# Adjustment of strain along [0001] under uniaxial stress to set the band gap of InAlN2 (P3m1)

The aim was to find the strain along [0001] under uniaxial stress at which the band gap of InAlN2 (P3m1) reached 1.997 eV, within 0.020 eV. This was answered with GLLB-SC calculations in GPAW 26.7.0. The crystal structures had been relaxed with PBE beforehand. The set of settings was fixed in advance at -1, 0, +1 and +2 %, so runs could be made at these values only.

At 0 %, the first run gave 1.904 eV.

Too low so far. One run alone could not show the direction, and a second was made at −1 %, with 2.006 eV. This was within the tolerance, and the search ended after two runs.